The aim is to set the pressure so that Co3Ru3WMo (P-6m2) reaches a mean nearest-neighbour distance of 2.5640 Å, to within 0.0020 Å. Calculations with PET-OMAD-S in UPET are used for this. We can only run the calculations at 0, 5, 10 and 20 GPa.

At 20 GPa, the starting point, the value is 2.5268 Å.

The result so far is too low. Physics gives a guide here: pressure usually brings the atoms closer together. Following it, we choose 10 GPa and obtain 2.5499 Å.

A linear estimate from the last two points puts the target near 3.9 GPa. We run at 5 GPa, the closest setting on offer, and get 2.5627 Å.

That is close enough to 2.5640 Å. The search stops after three runs.